Refractive index as a selection criterion within crystals that contain oxygen

The question here is which of 10 crystals that contain oxygen has a refractive index of 2.30, within 0.03. The refractive index was calculated with r2SCAN in the unnamed code, for one candidate at a time. The following table lists the minimum direct gap of each candidate, taken from earlier calculations.

\begin{tabular}{lrr}
\hline
candidate & structure & minimum direct gap (eV) \\
\hline
NbAlO4 & C2/m & 4.27 \\
BaTiO3 & R-3 & 4.02 \\
TeSeO6 & R-3 & 1.64 \\
Ca2H3NO6 & P-62m & 3.92 \\
Mg2SiO4 & spinel & 5.97 \\
Na2TaNbO6 & R-3 & 2.84 \\
Ca2SiO4 & I4/mmm & 5.71 \\
Ba2LaSbO6 & Fm-3m & 4.94 \\
VAg3O4 & C2/c & 1.48 \\
K3NbO8 & I-42m & 3.43 \\
\hline
\end{tabular}

Among crystals that contain oxygen, a larger minimum direct gap mostly goes with a lower refractive index, according to earlier results. This guides which candidate to try next.

For the first candidate, Ca2H3NO6, the calculation yields a refractive index of 1.68. This is below the target, so we turned to VAg3O4, whose minimum direct gap of 1.48 eV is smaller. Its result is 2.39. A linear estimate from the last two results places the target near a minimum direct gap of 1.79 eV. The closest remaining candidate is TeSeO6, at 1.64 eV, which gives 2.32. With this result, the crystal is identified after three runs.